Searching crystals of space group Cm that contain selenium for a given transverse speed of sound

We search 16 crystals of space group Cm that contain selenium for a transverse speed of sound of 1.9 km/s, allowing 0.1 km/s. The candidates are calculated one after another with PET-MAD-S 1.6, using UPET 0.3.1. We begin from earlier calculations, which give the following mean nearest-neighbour distance for the candidates.

```
candidate       mean nearest-neighbour distance (Å)
Sn8Pb2Te5Se5                                 2.9864
Zn5Te4Se                                     2.5738
TiCu4GeSe3S3                                 2.2920
Pt2TeSe2S                                    2.5099
Pb6Te3Se2S                                   3.1081
Ge2Pb2TeSe3                                  2.7282
Bi2Sb2Te3Se3                                 2.8794
VGaSb4Se10                                   2.4747
Zn10TeSe8S                                   2.4373
Zn3HgTeSe3                                   2.5121
Cs2Rb2Se3S3                                  2.7194
LuTa2AlSe8                                   2.4439
Cd10TeSe8S                                   2.6414
Mg3Zn6Cd3Se4S8                               2.4042
Hg10TeSe8S                                   2.6650
ZnGaAuSe3                                    2.4337
```

The choice is guided by earlier results for crystals of space group Cm that contain selenium, in which a larger mean nearest-neighbour distance mostly comes with a lower transverse speed of sound. For the first candidate, Mg3Zn6Cd3Se4S8, the calculation gives 2.3 km/s. Too high. A larger mean nearest-neighbour distance should help, so the next candidate is Hg10TeSe8S, with a mean nearest-neighbour distance of 2.6650 Å. It gives 1.3 km/s. From a straight line through the two latest results, we expect the target near a mean nearest-neighbour distance of 2.5085 Å. The nearest remaining candidate is Pt2TeSe2S, with 2.5099 Å, which gives 1.6 km/s. Too low. A smaller mean nearest-neighbour distance should help, so the next candidate is Zn10TeSe8S, with a mean nearest-neighbour distance of 2.4373 Å. It gives 2.4 km/s. A straight line through the last two results puts the target at a mean nearest-neighbour distance of about 2.4827 Å. Among the remaining candidates, VGaSb4Se10 comes nearest, with 2.4747 Å, and gives 1.5 km/s. To bring the value up, we pick a crystal whose mean nearest-neighbour distance is smaller: LuTa2AlSe8, at 2.4439 Å. The result is 1.9 km/s. This is the crystal we were looking for, so the search ends here.